Identifying a crystal with a given mean nearest-neighbour distance among crystals of four elements

To determine which of 16 crystals of four elements has a mean nearest-neighbour distance of 2.5816 Å (tolerance 0.0300 Å), successive MACE-MPA-0 calculations were performed in MACE 0.3.16, one candidate at a time.

The candidates and their known mean atomic masses are listed in the table below.

| candidate | structure | mean atomic mass (u) |
|---|---|---|
| TiAlCoNi | P4mm | 48.12 |
| SiGe2SnO8 | C2 | 35.00 |
| TiCd2SnO6 | R3 | 48.74 |
| LaY5Ta2O14 | C2/m | 53.15 |
| ZrTaNbN3 | Cm | 67.85 |
| Sr2YTaO6 | I4/m | 54.11 |
| ScGaCu2O4 | P-31m | 38.22 |
| CdGeAs4C2 | P-6m2 | 63.59 |
| Ba2TaFeO6 | P4/mmm | 60.74 |
| K2NbSbO6 | Pmm2 | 38.89 |
| HfSiGeS6 | P2 | 52.40 |
| Sr2ZnMoO6 | Fm-3m | 43.26 |
| Li2NbAgO4 | P-6m2 | 34.83 |
| AlGaAg2Te4 | I-4 | 102.86 |
| SrLaNb2O6 | I-42m | 50.83 |
| Hf3Nb2MoN6 | P-3m1 | 75.11 |

In previous work on crystals of four elements, crystals with a higher mean atomic mass were found for the most part to have a larger mean nearest-neighbour distance. This observation informed the order in which candidates were examined. We began with ScGaCu2O4, for which the mean nearest-neighbour distance was calculated to be 1.9130 Å. Since the value was too low, AlGaAg2Te4 was calculated next, its mean atomic mass of 102.86 u being higher. The result was 2.7032 Å. Since the value was too high, Hf3Nb2MoN6 was calculated next, its mean atomic mass of 75.11 u being lower. The result was 2.2297 Å. On the basis of the results obtained so far and the rule that guided the search, the sought crystal should have a mean atomic mass between 75.11 u and 102.86 u. None of the untried candidates falls within this range. The closest value found was that of AlGaAg2Te4, at 2.7032 Å.